**Setting the ionisation energy of AlP (wurtzite) by varying the thickness of a film with (10-10) faces**

We ask at which thickness of a film with (10-10) faces the ionisation energy of AlP (wurtzite) reaches 6.03 eV, within 0.01 eV. We answer this with PBE calculations in CP2K. Calculations are available only at 6.7, 10.1, 13.5 and 16.8 Å.

We start at 16.8 Å. This gives 5.92 eV. The opening run, at an extreme setting, returns too low a value. This leaves settings on one side only. With 13.5 Å, the result is 5.93 eV.

The last step approached the target without reaching it. We push on to 10.1 Å and obtain 5.95 eV. We are moving in the right direction. The step was too small, so we try 6.7 Å. The result is 6.03 eV. This is within the tolerance, so no further run is needed.